We seek, among 8 crystals of two elements, a crystal with a volume per atom of 10.83 Å³ to within 0.50 Å³. Each candidate is calculated in turn with BLYP+D4, using VASP 6.6.1.

The candidates are listed below together with their mean atomic mass, which is known already.

```
candidate,mean atomic mass (u)
HfO2 (P2_1/c),70.16
NiO (rock salt),37.35
Au2Pb (cubic Laves),200.38
HgSe (zinc blende),139.78
CuO (C2/c),39.77
SnO (P4/nmm),67.35
SnO2 (fluorite),50.24
TaS2 (CdI2 type),81.69
```

Earlier results for crystals of two elements show that those with a higher mean atomic mass mostly have a larger volume per atom as well, and this guides the choice among the candidates. A first calculation, for Au2Pb, gives 22.39 Å³. Since the result exceeds the target, we turn to a lower mean atomic mass and take HgSe, with 139.78 u, which gives 30.53 Å³. The result for HgSe departs from the target, against the rule of thumb, which makes clear that the mean atomic mass is not all that counts. The search proceeds nonetheless. To bring the result down, a crystal with a lower mean atomic mass is chosen, namely NiO at 37.35 u, and it yields 9.43 Å³. A linear estimate through the last two points gives a mean atomic mass of about 44.15 u for the target. The remaining candidate closest to this is CuO, with 39.77 u, and the calculation gives 11.03 Å³. This meets the target 10.83 Å³ within the tolerance, and the search among the crystals concludes after four runs.